For Pb2Bi2Se5 (P-3m1), the biaxial strain in the (0001) plane is sought at which the in-plane stress comes to 0.8 GPa, with a tolerance of 0.2 GPa. Each run uses rev-vdW-DF2 as implemented in VASP 6.6.1. The available runs are restricted to the settings -2, -1, +1 and +2 %.

The search starts at +2 %, where the result is 1.4 GPa. The last value was too high. Because more stretching needs more tensile stress, the search continued at -1 %, where the value is -0.8 GPa. A straight line through the last two runs reaches the target at about +1.2 %. The nearest available setting is +1 %, which gives 0.7 GPa. This meets the target within the tolerance, and the search is concluded.